Data on GaInSb2 (R3m): share of Sb replaced by As and the resulting mean nearest-neighbour distance

The question is which share of Sb replaced by As gives GaInSb2 (R3m) a mean nearest-neighbour distance of 2.5435 Å, within 0.0100 Å. It is answered by calculations with r2SCAN, carried out in the unnamed plane-wave code. Calculations are available only at the following settings: 0, 16.7, 66.7, 83.3 and 100 %.

The first setting tried is 100 %, and the value there is 2.5019 Å. With the first value too low at an end of the available range, all remaining settings lie on one side of it. Next comes 83.3 %, at which the result is 2.5162 Å. Drawing a straight line through the last two results gives about 51 % for the target. The run is made at 66.7 %, the nearest available setting, and yields 2.5469 Å. As this falls within the tolerance, the search is complete.